SiGe (Imm2): finding the share of Ge replaced by C that gives a wanted mean nearest-neighbour distance

We looked for the share of Ge replaced by C at which the mean nearest-neighbour distance of SiGe (Imm2) comes to 2.18 Å, allowing a tolerance of 0.03 Å. Each run used PBEsol in GPAW. Bear in mind that we can only look at 0, 16.7, 66.7, 83.3 and 100 %, since those are the settings for which runs can be done here.

The search begins at 83.3 %, which gives 1.83 Å. That is too low, and one run alone does not show which way to move, so a second run was made at 100 %. It gives 1.75 Å. From the last two runs, a linear estimate places the target at about 10 %. At 16.7 %, the closest available setting, the result is 2.19 Å. This is within the tolerance of the target, so the search stops here after three runs.